We ask at which biaxial strain in the (100) plane the strain normal to the plane of VW3Si6Ge2 (Cm) reaches −0.75 %, within 0.08 %. We answer this with PBEsol calculations in CP2K 2026.2. Calculations are available only at -2, -1, +1 and +2 %.

We begin with +1 %, which gives −0.39 %.

The current result is too high. It is known that a crystal that is stretched in a plane usually gets thinner across it. This points to +2 %, which yields −0.74 %.

The result −0.74 % at +2 % lies within the tolerance. The search ends after two runs.